**Target band gap within crystals that contain gallium**

The search covers 16 crystals that contain gallium. Its aim is a band gap of 4.74 eV, within 0.20 eV. Each step is one calculation with WC in GPAW 26.7.0. Relaxation of the structures was done separately, with PBEsol.

Already known for all candidates is the mean atomic mass. It appears in the table.

| candidate | mean atomic mass (u) |
|---|---|
| Sc2GaN3 (Immm) | 34 |
| GaInN2 (Cm) | 53 |
| GaInBi2 (P3m1) | 151 |
| Al2GaAs3 (P3m1) | 58 |
| Al2GaIn2Sb5 (Imm2) | 96 |
| YAl2GaN4 (C2/m) | 34 |
| Al4GaInP6 (Cm) | 40 |
| GaFe2 (P6/mmm) | 60 |
| GaIn3Se4 (Cmmm) | 91 |
| AlGa5N6 (P31m) | 38 |
| AlGaAsN (P3m1) | 46 |
| Cs2NaGaF6 (Fm-3m) | 47 |
| Al3GaO6 (R-3) | 25 |
| GaB2SbN2 (P3m1) | 40 |
| GaCd4CuO6 (P2/m) | 57 |
| GaInCu2O4 (P-3m1) | 47 |

For crystals that contain gallium, the mean atomic mass and the band gap tend to move in opposite directions. A higher mean atomic mass usually means a smaller band gap. The search uses this pattern. The first candidate is Al2GaAs3. Its band gap comes out as 1.06 eV. The target is higher. Hence Al3GaO6 is tried, whose mean atomic mass is lower at 25 u. Its value is 4.72 eV. This is the crystal sought. The search stops after two runs.